This report covers a search for the biaxial strain in the (001) plane that gives ZnS (zinc blende) a volume per atom of 20.510 Å³ within 0.050 Å³, based on optB88-vdW calculations in VASP 6.6.1. The available settings are limited to -3, -1.5, 0, +1.5 and +3 %, and no runs are possible in between.

A first run at +1.5 % gives a value of 20.270 Å³.

Status: the value is too low. It is known that stretching a crystal usually gives it more volume. Setting +3 % lies on the side this indicates, and its result is 20.476 Å³.

This meets the target: at +3 % the value is 20.476 Å³, after two runs.